We looked for a crystal among 11 crystals of three elements whose Young's modulus is 263.0 GPa, with a tolerance of 8.0 GPa. Each candidate was calculated in turn with SevenNet-0+D3(BJ) in SevenNet.

Here are the mean nearest-neighbour distances of all the candidates, as found in earlier calculations.

```
candidate  structure  mean nearest-neighbour distance (Å)
Ga4BiSb3       P-4m2                                 2.66
ZrTiCl8           P2                                 2.34
CdTiO3           R3c                                 1.95
PtSn2S6         C2/m                                 2.47
BaZr2O5         C2/m                                 2.12
GeSn2Se6       P-31m                                 2.61
Bi3SbS6          R3m                                 2.76
Lu4Ti3O12        R-3                                 2.00
Ga7InS8         P3m1                                 2.37
Si6SnC7          R3m                                 1.90
Sc2Br3Cl3         R3                                 2.55
```

Earlier results for crystals of three elements show that those with a larger mean nearest-neighbour distance mostly have a lower Young's modulus. We used this to guide which candidate to try. We started with Bi3SbS6, which gives 38.6 GPa. The result is too low. Lu4Ti3O12, with a mean nearest-neighbour distance of 2.00 Å, is a candidate with a smaller mean nearest-neighbour distance, and it gives 218.1 GPa. Since this is too low, the next candidate should have a smaller mean nearest-neighbour distance. We chose Si6SnC7 (1.90 Å) and got 267.1 GPa. So the answer is Si6SnC7, with a value of 267.1 GPa. Getting there took three runs.